Screening of crystals that contain zinc for a target band gap

This record covers a search among 16 crystals that contain zinc for a band gap of 0.90 eV within 0.10 eV. The band gap of each candidate was calculated individually, using GLLB-SC in GPAW. The geometries used were taken from prior relaxations with PBEsol.

Known values of the mean atomic mass for the candidates are tabulated below.

```
candidate,structure,mean atomic mass (u)
Mg2Zn4Te3S3,P3m1,66
ZnCu2SiS4,Pmn2_1,44
Zn3Cd2HgTe6,P3m1,116
ZnPb5SeS5,P2,112
Mg3ZnSi4N8,P1,23
ZnO,rock salt,41
ZnCdSeS,I2_12_12_1,72
Zn3Cd3Te5S,Cm,100
Zn4TeS3,P-43m,61
MgZn7O8,P3m1,38
Zn2BeHgTe2Se2,Pmm2,94
Mg2ZnO3,I4/mmm,27
Zn2Sn2AsP3,C2,67
Zn3HgSe2S2,Amm2,77
Zn8Cd2TeSeS8,Pm,61
Zn3Se2S,P3m1,64
```

For crystals that contain zinc, earlier results indicated that the band gap was mostly smaller where the mean atomic mass was higher. The search made use of this.

Mg2Zn4Te3S3 was calculated first. Its band gap came out at 1.45 eV.

To bring the value down, a higher mean atomic mass was needed. Zn3HgSe2S2, at 77 u, was calculated and returned 1.73 eV.

The result for Zn3HgSe2S2 moved away from the target, contrary to the rule of thumb, so the mean atomic mass was not all that counted. The search continued. With the result too high, the search moved to a higher mean atomic mass: Zn3Cd3Te5S (100 u), which gave 1.35 eV.

The value was above the target. ZnPb5SeS5 followed, with a higher mean atomic mass of 112 u, and yielded 1.58 eV.

Against expectation from the mean atomic mass, the result for ZnPb5SeS5 moved away from the target. The search was continued. Since the value exceeded the target, Zn3Cd2HgTe6 was chosen for its higher mean atomic mass of 116 u. The result was 0.92 eV.

The result met the target of 0.90 eV within the tolerance, so this was the crystal being sought.